# Searching crystals of space group R-3 for a wanted value of band gap

The exercise asked which of 9 crystals of space group R-3 had a band gap of 4.16 eV, within 0.20 eV. The band gap was calculated with PBEsol in VASP, one candidate at a time.

The table below lists the formation energy of each candidate, taken from earlier calculations.

| candidate | formation energy (eV/atom) |
|---|---|
| LiBiBr6 | −0.7156 |
| AlCoO3 | −2.0789 |
| Mg6TeSeO12 | −2.1427 |
| HfWH2O6 | −2.0512 |
| Zr3Hf3AlSn | −0.2782 |
| MgZrB2O6 | −2.8943 |
| Lu4Ti3O12 | −3.3964 |
| La2MgBiO6 | −2.5875 |
| Lu3AlO6 | −3.5036 |

For crystals of space group R-3, earlier results indicated that a higher formation energy mostly went with a smaller band gap. We used this to choose among the candidates.

Starting with Lu4Ti3O12, we found a band gap of 2.69 eV. The value lay below the target, so the search moved to a lower formation energy. For Lu3AlO6, with −3.5036 eV/atom, the calculation gave 4.23 eV. This crystal fell within the tolerance, so the search was complete after two runs.